Which of 11 crystals of space group C2/m has a volume per atom of 10.42 Å³, within 0.70 Å³? The volume per atom is calculated with SevenNet-l3i5+D3(BJ) in SevenNet 0.13.0, one candidate at a time.

The mean atomic mass is already known for each candidate:

| candidate | mean atomic mass (u) |
|---|---|
| Mg3Bi2S2Cl8 | 55.91 |
| Na2HfZnO4 | 44.23 |
| As2S3 | 49.20 |
| SbAsTe2S | 96.79 |
| As2Te3 | 106.53 |
| LiBiCl4 | 59.62 |
| Cs3I2Br | 122.07 |
| MgGeO3 | 28.99 |
| Hg3Bi2S2Cl8 | 91.16 |
| Bi3Se4Br | 127.84 |
| As2Se3 | 77.35 |

Earlier results for crystals of space group C2/m show that those with a higher mean atomic mass mostly have a larger volume per atom. This trend guides the choice of candidates, and it applies only to crystals of space group C2/m. LiBiCl4 comes first and gives 25.52 Å³. The result exceeds the target. Next is MgGeO3, whose mean atomic mass is lower at 28.99 u, and it gives 10.26 Å³. This matches the target of 10.42 Å³ within the tolerance, so the crystal is the one looked for.